TiSi2 (Fddd): finding the biaxial strain in the (010) plane that gives the wanted strain normal to the plane

Our target is a strain normal to the plane of 1.79 % for TiSi2 (Fddd), within 0.20 %. We vary the biaxial strain in the (010) plane and calculate each setting with SevenNet-l3i5 in SevenNet. At present the workflow accepts just the settings -3, -1.5, +1.5 and +3 %.

Our first run uses +1.5 % and returns -1.28 %. The last run leaves the value too low. It is known that a crystal that is stretched in a plane usually gets thinner across it. Accordingly, the next run takes -3 %, giving 2.18 %. With the target bracketed by -3 % and +1.5 %, we choose -1.5 % next and obtain 1.18 %. The search ends without a match. Settings -3 % and -1.5 % are neighbours and enclose 1.79 %, yet both miss the tolerance. Of the two, -3 % gives the closer value, 2.18 %, and a linear estimate places the target near -2.4 %.

All runs so far appear in the following table in the order in which they were made.

| strain (%) | normal strain (%) |
|---|---|
| 1.5 | -1.28 |
| -3 | 2.18 |
| -1.5 | 1.18 |